Search among crystals of space group Fm-3m that contain bromine for a specified band gap

To find which of 10 crystals of space group Fm-3m that contain bromine has a band gap of 1.528 eV within 0.200 eV, calculations with GLLB-SC in GPAW were carried out candidate by candidate. The structures used had been relaxed beforehand with r2SCAN.

The mean atomic mass of each candidate is already known and is listed below.

```
candidate	mean atomic mass (u)
K2AgSbBr6	78.72
K2SnBr6	75.15
Na3YBr6	63.73
Cs2YAgBr6	94.20
Cs2AgSbBr6	97.49
Rb2SnBr6	85.45
K2TeBr6	76.14
K2PtBr6	83.63
CsTlBr3	115.40
K2SeBr6	70.73
```

The selection was guided by earlier results for crystals of space group Fm-3m that contain bromine, in which a higher mean atomic mass is mostly accompanied by a smaller band gap.

1. The first candidate is K2PtBr6, whose band gap was calculated as 2.058 eV.
2. Too high a result led to the choice of a crystal with a higher mean atomic mass, namely Rb2SnBr6 (85.45 u), which yielded 2.811 eV.
3. For Rb2SnBr6, the value departed from the target, showing that the mean atomic mass is not all that matters. The search went on. As the value exceeded the target, Cs2YAgBr6, whose mean atomic mass is higher at 94.20 u, was calculated next and gave 5.466 eV.
4. The calculation for Cs2YAgBr6 contradicted the rule of thumb by moving away from the target. Other factors besides the mean atomic mass are therefore involved, and the search was continued. A crystal with a higher mean atomic mass was needed after this high value, and CsTlBr3, at 115.40 u, was calculated, giving 0.812 eV.
5. This result is too low, so a candidate with a lower mean atomic mass was taken next: Cs2AgSbBr6, with a mean atomic mass of 97.49 u. It gave 1.649 eV.

The search was accordingly concluded, this crystal being the one that was looked for.